Among 8 crystals of space group I4mm that contain oxygen, we look for one with a minimum direct gap within 0.050 eV of 4.229 eV. Calculations with mBJ in VASP are run for one candidate at a time. The geometry of each crystal was taken from a previous relaxation with r2SCAN. We already know the mean atomic mass of each candidate. The values are these:

| candidate | mean atomic mass (u) |
|---|---|
| LaLuMgO4 | 57.45 |
| Sr3HfTiO7 | 50.10 |
| LaScZnO4 | 44.75 |
| LaMgScO4 | 38.88 |
| BaCaHf2O6 | 63.04 |
| Ba3HfSnO7 | 68.43 |
| CaLaScO4 | 41.13 |
| Ca3HfTiO7 | 38.22 |

Earlier results for crystals of space group I4mm that contain oxygen show that those with a higher mean atomic mass mostly have a larger minimum direct gap. This guides the choice.

1. For the first candidate, Ca3HfTiO7, the calculation gives 3.184 eV.
2. This is too low, so the next candidate should have a higher mean atomic mass: Sr3HfTiO7, with 50.10 u. It gives 3.207 eV.
3. The result is below the target. We therefore turn to a crystal with a higher mean atomic mass, namely BaCaHf2O6 (63.04 u), and obtain 5.128 eV.
4. A linear estimate based on the last two results points to a mean atomic mass of about 56.98 u. We take LaLuMgO4, whose mean atomic mass of 57.45 u is closest among those left, and get 4.397 eV.

We can now state the result of the search. Based on what has been computed and on the rule that directed the choices, the mean atomic mass we are looking for lies between 50.10 u and 57.45 u. No untried candidate falls within these limits. The closest result remains that of LaLuMgO4, at 4.397 eV.